Share of P replaced by Si as a control on the lattice parameter a of TaNbP2 (Pc)

At which share of P replaced by Si does the lattice parameter a of TaNbP2 (Pc) reach 4.6878 Å, within 0.0020 Å? We answer this with PBEsol calculations in VASP 6.6.1. The calculations can be set up for the following settings and no others: 0, 6.25, 12.5 and 25 %.

The search begins at 12.5 %, with a result of 4.7107 Å.

The result exceeds the target. A second run at 0 % is needed to see the trend, and it yields 4.6878 Å. The deviation from the target of 4.6878 Å is within the tolerance, so no further runs are needed.